Which share of In replaced by Ga gives In2AsP (P-4m2) a Poisson's ratio of 0.225, to within 0.003? Calculations with PBE in the unnamed plane-wave code are used to find out. Consider only 0, 25, 50, 75 and 100 %, since runs at any other setting are not possible here.

We begin at 50 % and obtain 0.254. Too high. To learn which way to move, a second run follows at 25 %, giving 0.267. The value moved away from the target, so we turn to 100 % on the other side. The result is 0.227. The result is within the tolerance of the target value, so no further run is needed. The search took three runs.